Which biaxial strain in the (10-10) plane gives Ga2AsN (P3m1) the strain normal to the plane we want

Here's the question. At what biaxial strain in the (10-10) plane does the strain normal to the plane of Ga2AsN (P3m1) reach −1.2 %, within 0.1 %? We answer it with PET-OMAD-S calculations in UPET. The choices are -1, -0.5, +0.5 and +1 %. Those are the only settings we can run.

Let's begin at +0.5 %. We get −0.6 %. Our value is too high. Because a crystal that is stretched in a plane usually gets thinner across it, the next step is +1 %. It gives −1.2 %. This one is within the tolerance. So we are finished. It took two runs.